## Finding the biaxial strain in the (11-20) plane that gives Os (hcp) the wanted Fermi velocity

To find out which biaxial strain in the (11-20) plane brought the Fermi velocity of Os (hcp) to 7.96 ×10⁵ m/s (within 0.03 ×10⁵ m/s), I did a series of calculations in VASP with LDA. I was limited to runs at 0, +1, +2 and +3 %, so no intermediate settings were tried.

Starting at 0 %, I got 8.12 ×10⁵ m/s. The result from the first run, made at an end setting, was too high. Because no setting existed past that end, the search could only continue in one direction, and +1 % gave 7.98 ×10⁵ m/s. This was within tolerance. The run at +1 % gave 7.98 ×10⁵ m/s, close enough to 7.96 ×10⁵ m/s, and the search took two runs.